# Volume per atom of MnPtSn (half-Heusler) as a function of pressure

At which pressure does the volume per atom of MnPtSn (half-Heusler) come to 18.250 Å³, within 0.070 Å³? I used PBEsol calculations in the unnamed code to find out. My runs can be set up at 0, 3, 6 and 12 GPa and nowhere else.

My first run was at 0 GPa, and the result is 19.091 Å³.

So far the value is too high. Since pressure lowers the volume per atom, I moved to 6 GPa, which gives 18.248 Å³.

The result meets the target of 18.250 Å³ within the tolerance, so the search ends after two runs.

Between the runs, an interpolation puts exactly 18.250 Å³ at about 5.99 GPa.